Which pressure gives Co2RuSi6 (Immm) a lattice parameter c of 11.11 Å? We accept results within 0.01 Å. The calculations use the unnamed code with PBEsol. We can only run the calculation at 0, 2.5, 5, 7.5 and 10 GPa. No other settings are available.

Our first calculation is at 10 GPa. It yields 11.05 Å. The last run gives a value that is too low. The next setting follows from the fact that pressure usually shortens the lattice parameters. It is 5 GPa, and it gives 11.17 Å. We draw a straight line through the last two results. It meets the target near 7.5 GPa. We run at 7.5 GPa, the closest setting, and get 11.11 Å. The value matches 11.11 Å within the tolerance, and no further run is needed.